### Screening crystals that contain aluminium for a specified minimum direct gap

The aim here is to identify, among 10 crystals that contain aluminium, a crystal whose minimum direct gap equals 6.01 eV within 0.20 eV. Candidates are calculated one after another with PBE+D3(BJ) in ABINIT. Previous calculations supply the following values of the volume per atom for the candidates.

| candidate | structure | volume per atom (Å³) |
|---|---|---|
| AlGaSbP | Pmm2 | 24.284 |
| AlPS4 | P-42c | 23.397 |
| Al3SbAs2 | P3m1 | 24.739 |
| Al2Ga2Se3S | P3m1 | 23.689 |
| Al4TeSeS2 | P3m1 | 24.252 |
| LuAlO3 | R3c | 10.170 |
| AlHO2 | Pnma | 7.373 |
| Al4Te2SeS | P3m1 | 26.563 |
| AlHO2 | Pnnm | 6.948 |
| LuAlO3 | R-3c | 10.109 |

Among crystals that contain aluminium, a larger volume per atom has in earlier results mostly gone together with a smaller minimum direct gap. The search draws on this tendency.

AlHO2 (Pnnm) is calculated first and gives 6.22 eV. This result is too high, so a crystal with a larger volume per atom is taken next: AlHO2 (Pnma), with a volume per atom of 7.373 Å³. It gives 5.93 eV. This crystal is therefore the one sought, and the search ends.